# On the pressure needed for a given volume per atom in Sr2SnPbO6 (P4/mmm)

For Sr2SnPbO6 (P4/mmm), the aim is a volume per atom of 13.7 Å³, within 0.1 Å³, and the pressure needed for it is sought through calculations with r2SCAN in the unnamed plane-wave code. Runs could be performed at 0, 2, 4 and 6 GPa and at no other settings.

To begin with, a run at 2 GPa gives 14.1 Å³.

The value so far was too high. Since pressure lowers the volume per atom, the next run moved to 6 GPa, which gave 13.7 Å³.

That result is within the tolerance, and no further runs were needed.